Volume per atom among crystals of two elements

Problem: find one of 10 crystals of two elements with a volume per atom of 34.91 Å³, allowing 1.00 Å³. Calculations use HSE06 in the unnamed plane-wave code, one candidate at a time.

For all candidates, the mean atomic mass is available beforehand:

```
candidate	mean atomic mass (u)
Mg2Sn (antifluorite)	55.8
SnS2 (CdI2 type)	60.9
SiO2 (P4_32_12)	20.0
CuO (C2/c)	39.8
TiSe2 (CdI2 type)	68.6
MoS2 (P6_3/mmc)	53.4
SrTe (zinc blende)	107.6
CuI (wurtzite)	95.2
PbSe (zinc blende)	143.1
SnSe (zinc blende)	98.8
```

The choice is guided by a trend seen in earlier results for crystals of two elements: a higher mean atomic mass mostly comes with a larger volume per atom.

The first candidate is TiSe2. Its volume per atom comes out as 21.67 Å³.

The result is below target, so a higher mean atomic mass is called for. SrTe has 107.6 u and comes out at 51.68 Å³.

A straight line through the last two results puts the target at a mean atomic mass of about 85.8 u. Of the remaining candidates, CuI comes nearest (95.2 u). It gives 28.52 Å³.

Drawing a straight line through the last two points gives a target mean atomic mass of about 98.6 u. The candidate closest to this is SnSe, with 98.8 u. It yields 38.07 Å³.

After four runs, the interval for mean atomic mass has narrowed to 95.2 u to 98.8 u. This follows from the results and from the rule used to choose each candidate. Since no untried candidate lies in the interval, no further run is made. The closest value found was 38.07 Å³, obtained for SnSe.